The pressure is adjusted until the minimum direct gap of Cd2GeSnO6 (R3) lies within 0.03 eV of 1.05 eV. Each run uses PBE as implemented in GPAW. Only the settings 0, 4, 8, 12 and 16 GPa are accessible in the calculations.

At 0 GPa, the result is 0.67 eV. The first run was made at an extreme setting. Its result was too low. This left only the settings on one side as candidates. The next choice was 4 GPa, which gave 0.87 eV. A straight line through the last two runs reaches the target at about 7.6 GPa. The nearest available setting is 8 GPa, which gives 1.05 eV. The target was 1.05 eV, and this result lies within the tolerance. The search therefore ends.